## Finding the crystal among crystals that contain gallium with the wanted band gap

We have 13 crystals that contain gallium and want one whose band gap is 0.30 eV, give or take 0.03 eV. The band gap is calculated with LDA in FLEUR MaX-R8.1, one candidate at a time. Before these calculations, we relaxed all structures with PBEsol.

Below is the mean atomic mass for every candidate, known before the search starts.

```
candidate   structure  mean atomic mass (u)
AlGa2As3        I-4m2                  65.2
Sc2AlGaN4         R3m                  30.3
GaCu3N          Pm-3m                  54.9
Li3Ga2           R-3m                  32.1
Sc2AlGaN4        P2/m                  30.3
Ga4AgAu        Pmn2_1                  97.3
GaIn2       CdI2 type                  99.8
Sc2GaN3        I4/mmm                  33.6
Sc2AlGaN4          Cm                  30.3
GaInSbAs         C2/m                  95.3
Al5GaAs2N4       P31m                  34.2
AlGa2As3         Imm2                  65.2
TiGaFe2       Heusler                  57.3
```

Among crystals that contain gallium, a higher mean atomic mass has mostly gone with a smaller band gap in earlier results, so that is our guide here.

1. First up is TiGaFe2, with a band gap of 0.00 eV.
2. Since we fell short, the next candidate is Al5GaAs2N4, whose mean atomic mass is lower at 34.2 u. It comes out at 0.18 eV.
3. That is too low, so we moved to a crystal with a lower mean atomic mass: Sc2AlGaN4 (R3m), at 30.3 u. It gives 0.62 eV.
4. Too high. Going to a higher mean atomic mass, we tried Sc2GaN3 (33.6 u) and got 0.30 eV.

This crystal meets the target of 0.30 eV, which completes the search.